**Search over biaxial strain in the (100) plane for a chosen volume per atom of Hf2Te2SeS (Cm)**

The target was a volume per atom of 25.379 Å³ for Hf2Te2SeS (Cm), within 0.060 Å³, reached by varying the biaxial strain in the (100) plane. The calculations used PBE+D3(BJ) in the unnamed plane-wave code. Runs were possible only at -3, -2, -1 and 0 %.

Run 1 was made at 0 % and gave 26.218 Å³. The last value came out too high. As stretching a crystal usually gives it more volume, the appropriate side was clear, and −1 % produced 25.815 Å³.

The last two results, joined by a straight line, pointed to about −2.1 %. The nearest setting was −2 %, which gave 25.409 Å³. This was close enough to 25.379 Å³ to end the search. In total it took three runs.